**Pressure needed for a given lattice parameter b in Ti7C2N5 (C2/m)**

Calculations with GFN1-xTB, run in tblite, were used to find the pressure that brings the lattice parameter b of Ti7C2N5 (C2/m) to 2.935 Å, allowing a deviation of 0.002 Å. Calculations for this entry are available only at 0, 4, 8 and 12 GPa.

A first calculation at 0 GPa returns 2.979 Å. The value so far is too high, and since pressure usually shortens the lattice parameters, the next setting to try is 8 GPa, which gives 2.949 Å. By a linear estimate from the last two runs, the target should lie near 11.7 GPa. Using the closest available setting, 12 GPa, gives 2.935 Å. This meets the target of 2.935 Å within the tolerance, and the search is complete.